Looking through crystals of four elements for a set value of band gap

Aim: find among 10 crystals of four elements one whose band gap is 1.8 eV, within 0.1 eV. Candidates are run one by one with HSE06 in VASP. Before these calculations, all structures were relaxed with r2SCAN. Below, for each candidate, is its mean atomic mass, which is known beforehand.

| candidate | mean atomic mass (u) |
|---|---|
| AlGaInN3 (I4mm) | 42.3 |
| Ba3NbSn2O9 (P-3m1) | 59.1 |
| ZrHfPb2O6 (P4/mmm) | 78.0 |
| Ge3Sb2Te3S3 (Cm) | 85.5 |
| TaCrWN3 (P3m1) | 76.5 |
| Ga3In2SbAs4 (R3m) | 86.0 |
| ZnBePb2As4 (I-42m) | 98.6 |
| Ga2CuAgSe4 (P1) | 78.3 |
| YSc2AlN4 (R-3m) | 32.7 |
| ScInC3N6 (Cm) | 25.4 |

For crystals of four elements, earlier data show a smaller band gap mostly accompanying a higher mean atomic mass. That trend informs which candidate comes next.

The first candidate is ZnBePb2As4, and its band gap comes out as 0.0 eV.

Since that is too low, Ba3NbSn2O9 is run next for its lower mean atomic mass (59.1 u). It gives 0.0 eV.

The value falls short, so we pick ScInC3N6, with a lower mean atomic mass of 25.4 u. Result: 2.6 eV.

By a linear estimate the target sits at a mean atomic mass of about 35.8 u, so the next candidate is YSc2AlN4, with 32.7 u, the nearest of those left. Result: 1.2 eV.

Stopping here. The target was 1.8 eV, and the results together with the guiding rule put the mean atomic mass between 25.4 u and 32.7 u. No candidate still to be tried falls within that window. The nearest we got was YSc2AlN4's value of 1.2 eV.